This entry tracks the search for the biaxial strain in its plane that brings the mean nearest-neighbour distance of TaSe2 (single layer) to 2.6256 Å, within 0.0020 Å, using PBE calculations in VASP 6.6.1. Runs exist for -1.2, 0, +1.2 and +2.4 % and for no other settings.

The search begins at 0 %, with a result of 2.6141 Å.

The value so far is too low. Since stretching a crystal usually moves its atoms apart, the next setting to try is +1.2 %, which gives 2.6244 Å. That is within the tolerance, so the search stops here.